### Mg3Zn5O8 (Pm): the share of Mg replaced by Cd that gives a chosen band gap

This section asks which share of Mg replaced by Cd gives Mg3Zn5O8 (Pm) a band gap of 0.9 eV, within 0.1 eV, and answers it with r2SCAN calculations in VASP. Calculations can be done at 0, 33.3, 66.7 and 100 % and at no other setting.

Starting at 100 %, the result is 0.4 eV. A value that is too low at the outermost setting leaves a single direction open. The search therefore continues with 66.7 % and obtains 0.9 eV. This is within the tolerance, and the search ends.